Target: an elastic constant C11 of 59.4 GPa, within 10.0 GPa, among 15 crystals that contain magnesium. Calculations run one candidate at a time, with PBEsol in the unnamed code. Earlier calculations give the formation energy of every candidate:

| candidate | structure | formation energy (eV/atom) |
|---|---|---|
| MgPt2W | P4/mmm | -0.5081 |
| MgCd5Te3Se3 | P3m1 | -0.5507 |
| LaMg7 | P4/mmm | -0.0343 |
| Y3Mg2Sn | P-3m1 | -0.3816 |
| Sr2MgS3 | P-3m1 | -1.9165 |
| Mg6TeSeO12 | R-3 | -2.0899 |
| Mg2Zn2CdS5 | R3m | -1.0082 |
| MgHfAl2O6 | R3 | -3.1092 |
| MgAlInO4 | R3m | -2.4547 |
| Mg3Cu3As4 | P-43m | -0.1427 |
| Mg3ZnC4N8 | R-3m | -0.5034 |
| Mg5ZnSe6 | P4/mmm | -1.1130 |
| MgZnCd2S4 | P3m1 | -0.8639 |
| MgTe | NiAs type | -0.8445 |
| Mg3ZnGe2O8 | R-3m | -2.1938 |

Among crystals that contain magnesium, a higher formation energy has mostly gone with a lower elastic constant C11 in earlier results, so that guides which candidate to try.

The search begins with Mg2Zn2CdS5, whose elastic constant C11 is 95.7 GPa. The value lies above the target. A higher formation energy is called for, and MgTe, at -0.8445 eV/atom, gives 81.6 GPa. That is too high, so the next candidate should have a higher formation energy: MgCd5Te3Se3, with -0.5507 eV/atom, which gives 64.7 GPa. Close enough to 59.4 GPa, so this crystal is the one looked for.